Looking through crystals that contain cadmium for the right effective electron mass

Which of these 12 crystals that contain cadmium has an effective electron mass of 0.04 mₑ, within 0.01 mₑ? I calculated the effective electron mass one candidate at a time with PBE in CP2K 2026.2. For each candidate, the band gap from earlier calculations is as follows.

\begin{tabular}{lrr}
\hline
candidate & structure & band gap (eV) \\
\hline
Mg2Zn5CdS8 & R3m & 1.7 \\
Ba3V2CdO9 & P-3m1 & 1.4 \\
ZnCdHg4Te6 & C2 & 0.6 \\
CdF2 & rutile & 2.9 \\
HfCd2SiO6 & Cm & 1.9 \\
Cd2ClOF & Cmme & 1.0 \\
ZnCdF4 & I4\_1/amd & 2.9 \\
Mg2Zn5CdTe8 & R3m & 0.9 \\
CdPbSe2 & P-4m2 & 0.7 \\
Cd5Te4Se & R3m & 0.3 \\
MgZn3CdO5 & Cm & 0.7 \\
Mg2Zn5CdSe8 & R3m & 0.9 \\
\hline
\end{tabular}

Past results on crystals that contain cadmium point one way. A larger band gap usually comes with a larger effective electron mass, and that helps decide what to try.

1. Starting with CdPbSe2, the calculated effective electron mass is 0.30 mₑ.
2. The result is above the target, so the next candidate should have a smaller band gap. Cd5Te4Se has 0.3 eV and comes out at 0.05 mₑ.

That matches the target of 0.04 mₑ, and the search is done after two runs.